# Finding the biaxial strain in the (001) plane that gives MgScGe2 (Amm2) the wanted strain normal to the plane

This section looks for the biaxial strain in the (001) plane that brings the strain normal to the plane of MgScGe2 (Amm2) to 0.4 % within 0.1 %. Each run is a PBEsol calculation in GPAW. The available settings are -1.6, -0.8, +0.8 and +1.6 %. Nothing in between can be computed.

We start at +1.6 % and get -0.7 %.

We know that a crystal that is stretched in a plane usually gets thinner across it. With the current value too low, that points towards -0.8 %, and the run there gives 0.4 %. That falls within the tolerance, so the search is finished.